Find the share of Se replaced by Te at which MgZnSe2 (R3m) has a density of 4.15 g/cm³, within 0.02 g/cm³. The runs use MACE-MPA-0 in MACE. Runs are possible only at 0, 25, 50, 75 and 100 %.

At 100 %, the first run gives 4.44 g/cm³. Result of the first run: too high, at the end of the range. Hence the search continues on the one remaining side, with 75 %, which gives 4.34 g/cm³. A straight line through the last two runs reaches the target at about 28 %. The nearest available setting is 25 %, which gives 4.16 g/cm³. The result meets the target 4.15 g/cm³ within the tolerance, so no further run is needed.